### The share of Ge replaced by Si at which ZrFe6Ge6 (P6/mmm) reaches a given lattice parameter c

The runs below search for the share of Ge replaced by Si that gives ZrFe6Ge6 (P6/mmm) a lattice parameter c of 7.69 Å, allowing 0.02 Å either way. They were done with MACE-MPA-0 in MACE. Calculations exist at 0, 16.7, 50, 83.3 and 100 %. Settings in between were not run.

A first run is made at 50 %. It gives 7.86 Å. The result lies above the target. To learn which way to go, a second run is made at 83.3 %, giving 7.77 Å.

Since the last step did not go far enough, 100 % is tried next, and it gives 7.70 Å. That lies close enough to the target of 7.69 Å, so no further runs are needed.